V2CN (P4/mmm): finding the biaxial strain in the (110) plane that gives a chosen maximum zone-centre phonon frequency without LO shift

Using PET-OMat-S in UPET 0.3.1, I searched for the biaxial strain in the (110) plane that brings the maximum zone-centre phonon frequency without LO shift of V2CN (P4/mmm) to 679.34 cm⁻¹, within 2.00 cm⁻¹. The available settings are -2.4, -1.6, -0.8 and 0 %. No runs are possible between or beyond these values.

My first run was at -0.8 %. It gave 647.85 cm⁻¹.
The value is too low, and one run alone does not show the direction. A second run at 0 % gave 632.12 cm⁻¹.
A straight line through the last two runs reaches the target at about -2.40 %. The nearest setting available is -2.4 %, and it gave 680.71 cm⁻¹.
Since this lies within the tolerance, no further runs were needed. The search took three runs in total.

For reference, here are all of these runs in the order they were carried out.

| strain (%) | max. phonon at Γ, no LO shift (cm⁻¹) |
|---|---|
| -0.8 | 647.85 |
| 0 | 632.12 |
| -2.4 | 680.71 |